At what shear strain between [010] and [100] is the mean nearest-neighbour distance of Fe6Co5Ni (Pmmm) equal to 2.409 Å, within 0.002 Å? PBEsol calculations in VASP give the answer. The search is limited to 0, +1.5, +3 and +4.5 %, as runs at other settings are not possible.

Starting at 0 % gives 2.420 Å. Starting at the extreme setting left a value that is too high. Every remaining setting lies on one side. The next run uses +3 % and gives 2.396 Å. By a straight line through the last two points, the target lies at about +1.4 %. +1.5 % is the nearest setting and gives 2.408 Å. Close enough to the target. Search finished after three runs.